Which of 11 crystals that contain silicon has a minimum direct gap of 3.038 eV, within 0.200 eV? The minimum direct gap is calculated for one candidate at a time with rSCAN in VASP 6.6.1. The crystal structures were relaxed with PBEsol before these calculations. The following table lists the known mean atomic mass of every candidate.

\begin{tabular}{lrr}
\hline
candidate & structure & mean atomic mass (u) \\
\hline
SiGe2SnO8 & Pm & 35 \\
Si2GeSnO8 & Imm2 & 31 \\
SiGe & R3m & 50 \\
Si2GeO6 & C222 & 25 \\
ScTaSi2O8 & I-4m2 & 34 \\
Si2GeO6 & C2 & 25 \\
ZrSi3O8 & Cmmm & 25 \\
HfNiSi & half-Heusler & 88 \\
Si7PbC8 & R3m & 31 \\
FeSi & P2\_13 & 42 \\
Si3Ge & Fmm2 & 39 \\
\hline
\end{tabular}

In earlier results for crystals that contain silicon, those with a higher mean atomic mass were mostly the ones with a smaller minimum direct gap. This is used to pick the next candidate.

First comes FeSi, whose minimum direct gap comes out as 0.322 eV. With the value below the target, Si2GeO6 (C2) is tried next for its lower mean atomic mass of 25 u. The result is 5.523 eV. A straight line through the last two results puts the target at a mean atomic mass of about 33 u. Of the candidates left, ScTaSi2O8 comes nearest (34 u), and it gives 4.427 eV. Since the result is too high, the next candidate has a higher mean atomic mass. Si3Ge, with 39 u, gives 0.546 eV. Linear estimate from the last two results: a mean atomic mass of about 36 u. Nearest among those left is SiGe2SnO8 with 35 u. Its result is 2.447 eV. No untried candidate has a mean atomic mass between 34 u and 35 u, which is where the results and the search rule place the wanted crystal. The search therefore stops here. Of the crystals computed, SiGe2SnO8 came closest, with 2.447 eV.